Finding the pressure that gives NiSi (Pnma) a chosen volume per atom

For NiSi (Pnma), the question is at which pressure the volume per atom reaches 11.611 Å³, within 0.020 Å³. Calculations with PBEsol in VASP 6.6.1 answer it one run at a time. Only the following settings can be computed: 0, 1.5, 3, 4.5 and 6 GPa.

A first calculation at 0 GPa yields 11.807 Å³. It is known that pressure lowers the volume per atom. Because the result obtained so far is too high, the next run uses 1.5 GPa, and it yields 11.711 Å³. Drawing a straight line through the two most recent results points to about 3.1 GPa. We take the closest setting, 3 GPa, and get 11.620 Å³. With this, the target of 11.611 Å³ is met within the tolerance, and no further runs are needed.